For Si (diamond), we look for the shear strain between [110] and [001] that gives a band gap of 0.571 eV (within 0.010 eV). Calculations with r2SCAN in GPAW will tell us. We can only run the calculation at a fixed set of settings. These are 0, +1.12, +2.25 and +3.38 %.

First try: +1.12 %. This gives 0.724 eV. The value is above the target. With a single point we cannot yet see the direction. We try 0 %. The result is 0.782 eV.

From a straight line through the last two results, we expect the target near +4.1 %. The nearest setting on offer is +3.38 %. There we get 0.573 eV. That meets the tolerance. No further runs are needed.